We want to know the share of Co replaced by Ru for which the distance to the site's neighbours of AlCo (CsCl type) comes to 2.4959 Å within 0.0003 Å. Calculations with rev-vdW-DF2, carried out in VASP 6.6.1, will tell us. Keep in mind that runs are available only at 0, 6.25, 12.5 and 25 %, so the answer has to be one of these values.

A first run at 12.5 % gives a value of 2.4951 Å.

That is below the target, but one point is not enough to know in which direction to move. A second run at 6.25 % gives 2.4939 Å.

That moved us away from the target, so the next run is on the other side, at 25 %. It gives 2.4964 Å.

Since 12.5 % and 25 % are neighbouring settings and neither of their results comes within the tolerance of the target, there is nothing left to try, even though the target of 2.4959 Å lies between them. We therefore record 25 %, with 2.4964 Å, as the closest setting, and note that linear interpolation puts the target at about 20.2 %.